At which biaxial strain in its plane does GaS (single layer) have a film height of 4.580 Å? A deviation of up to 0.006 Å is accepted. The search uses PBE calculations run in the unnamed plane-wave code. No runs can be made at settings other than 0, +1.2, +2.4 and +3.6 %.

A first run at 0 % gives 4.622 Å.

The first run used a setting at one end of the range. Its result was too high. Only settings on one side now remain. The next run uses +2.4 %. It gives 4.538 Å.

A linear estimate from the last two runs gives about +1.2 %. The closest setting available is +1.2 %. The run there gives 4.581 Å.

This matches the target of 4.580 Å closely enough. The search ends.